### Finding the right strain along [1-100] under uniaxial stress for a target minimum direct gap of AlB5N6 (P-62m)

We want to find the strain along [1-100] under uniaxial stress at which AlB5N6 (P-62m) has a minimum direct gap of 4.332 eV, to within 0.006 eV. The calculations use r2SCAN+D3(BJ) in GPAW. Only the settings -1.5, 0, +1.5 and +3 % can actually be computed here.

We start at +1.5 % and get 4.386 eV. The value is too high, and one run alone does not show the direction, so we add a run at −1.5 %. Result: 4.457 eV.

A linear estimate from the last two points puts the target near +3.8 %, so we run at +3 %, the closest setting, and get 4.333 eV. That meets the target, so we stop after three runs.